This search looks for the pressure that brings the maximum zone-centre phonon frequency without LO shift of LaBO3 (Pnma) to 1328.4 cm⁻¹, within 2.0 cm⁻¹, using SevenNet-0 in SevenNet 0.13.0. Runs are possible only at 0, 1.5, 3 and 6 GPa.

Run one is at 0 GPa and gives 1319.2 cm⁻¹. Result too low at the extreme setting used first. Only one side is left to try, starting with 1.5 GPa: 1328.0 cm⁻¹. Close enough to 1328.4 cm⁻¹, and the search stops here.